Looking through crystals of three elements for a crystal of the right maximum zone-centre phonon frequency without LO shift

The task is to pick, from 12 crystals of three elements, a crystal whose maximum zone-centre phonon frequency without LO shift is 500.16 cm⁻¹, within 10.00 cm⁻¹. The maximum zone-centre phonon frequency without LO shift is computed with MACE-MPA-0 in MACE, one candidate after another.

For each candidate we already have the volume per atom from earlier calculations:

```
candidate              volume per atom (Å³)
MgZn3S4 (P3m1)                        20.98
K3I2Cl (P-3m1)                        41.10
Ti3CN2 (P2_1/m)                        9.71
MgCuO2 (P-6m2)                        11.19
CoNi2Mo2 (I4mm)                       12.76
ZnPbTe2 (R-3m)                        29.19
Mg4ZnSe5 (I4/m)                       20.54
ZrCrCu6 (Pmm2)                        13.73
Co3Cu3Sb2 (P-4m2)                     13.54
AlRu2Mo (Heusler)                     14.29
NiSiGe (half-Heusler)                 14.83
Li2AgAs (Cmcm)                        18.10
```

In crystals of three elements, the volume per atom and maximum zone-centre phonon frequency without LO shift have tended to move in opposite directions in earlier results: a larger volume per atom mostly means a lower maximum zone-centre phonon frequency without LO shift. That guides the search.

The first candidate is NiSiGe, with a maximum zone-centre phonon frequency without LO shift of 252.23 cm⁻¹. The value is below the target. A crystal with a smaller volume per atom is needed, so I took Ti3CN2 (volume per atom of 9.71 Å³), and it gives 646.17 cm⁻¹. Drawing a straight line through the last two points, the target corresponds to a volume per atom near 11.61 Å³. The nearest remaining crystal is MgCuO2 (11.19 Å³), which gives 495.70 cm⁻¹. That is within tolerance, so this crystal is the answer to the search.